At which biaxial strain in the (110) plane does LaNi2 (cubic Laves) have a strain normal to the plane of -0.623 %, within 0.100 %? We answer this question with PET-OMat-S calculations in UPET 0.3.1. For this question, the available settings are -1, -0.5, +0.5 and +1 %, and we cannot compute any values in between.

The first run, at -1 %, gives 1.199 %. The current value is too high, and a crystal that is stretched in a plane usually gets thinner across it. The next setting is therefore +0.5 %. It returns -0.557 %. The search stops here, with two runs in total, because this value matches -0.623 % closely enough.